**Searching crystals of space group Amm2 that contain silicon for a chosen density**

Among 15 crystals of space group Amm2 that contain silicon, one was sought with a density of 8.86 g/cm³, within 0.30 g/cm³. The PBEsol calculations, run in the unnamed code, took one candidate at a time.

Before the search, the mean atomic mass was on hand for all candidates:

| candidate | mean atomic mass (u) |
|---|---|
| TiTaSi4 | 56.86 |
| W2Si3Ge | 87.43 |
| Ti3W3Si4 | 80.75 |
| Au4SiPbBi2P2 | 150.31 |
| Au4SiPbAs2P2 | 123.50 |
| La2ZnSi | 92.82 |
| TiNbSi4 | 42.19 |
| ZrTi2TaSi8 | 49.38 |
| Mo2Si3Ge | 58.13 |
| NiPdSi | 64.40 |
| Si7C | 26.08 |
| ZrNbSi8Ge2 | 46.17 |
| Si5Ge3 | 44.79 |
| Mo2SiGe3 | 72.98 |
| TiVSi4 | 35.19 |

The choice of candidates drew on a pattern seen earlier in crystals of space group Amm2 that contain silicon: where the mean atomic mass was higher, the density was mostly higher as well.

The first candidate was TiNbSi4, with a density of 4.91 g/cm³.

That was too low, so the next candidate had a higher mean atomic mass: W2Si3Ge, with 87.43 u. It gave 10.56 g/cm³.

Joining the last two results with a straight line suggested a mean atomic mass near 73.82 u. Mo2SiGe3, at 72.98 u, was the nearest remaining choice and gave 8.39 g/cm³.

A linear estimate from the last two results pointed to a mean atomic mass of roughly 76.11 u. The closest candidate left was Ti3W3Si4 (80.75 u), which gave 9.36 g/cm³.

That was where the search stopped. Both the earlier results and the guiding rule pointed to a mean atomic mass between 72.98 u and 80.75 u, but none of the remaining candidates sat in that window. Mo2SiGe3 had come closest, at 8.39 g/cm³.